**NaZr2BiO6 (R3): the band gap as a function of the biaxial strain in the (10-10) plane**

At which biaxial strain in the (10-10) plane does the band gap of NaZr2BiO6 (R3) reach 3.005 eV, within 0.020 eV? Calculations with PBEsol in GPAW are used to find out. Only the settings -2, -1, 0, +1 and +2 % can be computed.

The search begins at 0 %, which gives 3.189 eV. Since the value is too high and one run cannot indicate the direction, +2 % is tried next and gives 3.352 eV.

By a linear estimate from the two most recent runs, the target lies at about -2.3 %. At -2 %, the nearest available setting, the result is 3.007 eV. With the target at 3.005 eV, the result falls within the tolerance. The search therefore stops.